The task is to determine the strain along [001] under uniaxial stress that brings the mean nearest-neighbour distance of ZrSiGe (C2/c) to 2.6759 Å within 0.0020 Å. All runs use PET-OMat-S in UPET. The accessible settings are limited to -3.6, -2.4, -1.2 and 0 %.

The search starts at 0 %, which gives 2.7035 Å. Value so far: too high. Known behaviour: stretching a crystal usually moves its atoms apart. Next setting: -2.4 %, result 2.6751 Å. This is within tolerance of the target, and the search ends.